A wanted longitudinal speed of sound sought among crystals that contain nickel

To identify which of 11 crystals that contain nickel reaches a longitudinal speed of sound of 5.481 km/s, within 0.080 km/s, the candidates are calculated in turn with MACE-MPA-0 in MACE 0.3.16.

For each candidate, the mean nearest-neighbour distance from earlier calculations is shown in the table.

| candidate | structure | mean nearest-neighbour distance (Å) |
|---|---|---|
| Al3NiCuRu | P3m1 | 2.5326 |
| NiPt7 | P2/m | 2.7311 |
| Ni3Pt5 | Cmm2 | 2.6299 |
| Co3Ni | I4/mmm | 2.4908 |
| CoNi2Cu | P3m1 | 2.4768 |
| Co3NiSi2 | Pm | 2.3083 |
| NiPdGe | P-62m | 2.5163 |
| Zr2HfNiSi4 | Pm | 2.4843 |
| NiW | P4/mmm | 2.6497 |
| Fe3Ni4Ir2 | Fmm2 | 2.5358 |
| Fe2Co3Ni6Ru | Cm | 2.4996 |

Among crystals that contain nickel, a lower longitudinal speed of sound is mostly seen where the mean nearest-neighbour distance is larger, according to earlier results. This guides the selection.

A longitudinal speed of sound of 5.322 km/s is obtained for the first candidate, Fe3Ni4Ir2. As the value is too low, NiPdGe is calculated next, its mean nearest-neighbour distance being smaller at 2.5163 Å. The result is 4.407 km/s. Against the rule of thumb, the result for NiPdGe lies further from the target, so other factors besides the mean nearest-neighbour distance must play a role. The search continues. As the value is too low, Co3NiSi2 is calculated next, its mean nearest-neighbour distance being smaller at 2.3083 Å. The result is 6.846 km/s. Too high a value is obtained, so the search moves to a larger mean nearest-neighbour distance. For Zr2HfNiSi4, with 2.4843 Å, the result is 5.449 km/s. The crystal sought is thus found after four runs.